# Finding the biaxial strain in the (001) plane at which K2PtBr4 (P4/mmm) reaches a given effective electron mass

Calculations with r2SCAN in GPAW 26.7.0 are used to find the biaxial strain in the (001) plane that brings the effective electron mass of K2PtBr4 (P4/mmm) to 0.78 mₑ, within 0.01 mₑ. Calculations are available only at the following settings: -2, -1, 0, +1 and +2 %.

At 0 %, the first run yields 0.72 mₑ. The value is too low. With only one run the direction is unknown, so a second run follows at +1 %, giving 0.75 mₑ.

A straight line through the two latest runs gives about +2.0 %. Rounded to the nearest setting, +2 %, the run yields 0.78 mₑ. The result meets the target of 0.78 mₑ within the tolerance, so no further run is needed. The search took three runs.

The following table gives every run in order of execution.

| strain (%) | electron mass (mₑ) |
|---|---|
| 0 | 0.72 |
| 1 | 0.75 |
| 2 | 0.78 |